The volume per atom of Sr3CdSiGe4 (Cm) versus the share of Sr replaced by Ba, and where it meets the target

Using PET-MAD-S 1.6 in UPET, I searched for the share of Sr replaced by Ba at which Sr3CdSiGe4 (Cm) has a volume per atom of 25.02 Å³, within 0.10 Å³. Runs were only possible at 0, 33.3, 66.7 and 100 %, so the answer is limited to those points.

At 100 %, the first calculation comes out at 27.39 Å³.

With the first run at the end of the range already too high, the search could only move one way. Running 66.7 % gave 26.57 Å³.

A straight line through the last two runs reaches the target at about 4 %. The nearest available setting is 0 %, which gives 25.00 Å³.

That is within tolerance of the target, so the search stops here.